**Sb2Te2Se (single layer): biaxial strain in its plane needed for a given film height**

Target: film height of 7.33 Å for Sb2Te2Se (single layer), within 0.02 Å. Setting to vary: biaxial strain in its plane. Calculations with PBEsol in Quantum ESPRESSO. We can compute at -3, -1.5, 0, +1.5 and +3 % and at no other settings.

At 0 % the value is 7.23 Å.

Value too low so far. Direction unknown, so tried +1.5 %. Got 7.12 Å.

From a straight line through the last two results: about -1.4 %. Nearest setting, -1.5 %, gives 7.33 Å.

This meets the target of 7.33 Å. Done after three runs.